The density of Mg2OsH6 (Fm-3m) as a function of the biaxial strain in the (111) plane

At which biaxial strain in the (111) plane does the density of Mg2OsH6 (Fm-3m) come to 5.546 g/cm³, within 0.010 g/cm³? This question is answered here with PBEsol calculations in VASP. Only the settings -1, 0, +1 and +2 % were available for the runs.

A first run was made at 0 % and gave 5.625 g/cm³. It is known that stretching a crystal usually lowers its density. As the current value was too high, this pointed towards +2 %, and that run returned 5.466 g/cm³. Drawing a straight line through the last two results, the target would be reached at about +1.0 %. The closest setting available is +1 %, and it gives 5.544 g/cm³. That is within the tolerance, so this run concluded the search.

Every run described in this section appears in the table below, ordered from first to last.

| strain (%) | density (g/cm³) |
|---|---|
| 0 | 5.625 |
| 2 | 5.466 |
| 1 | 5.544 |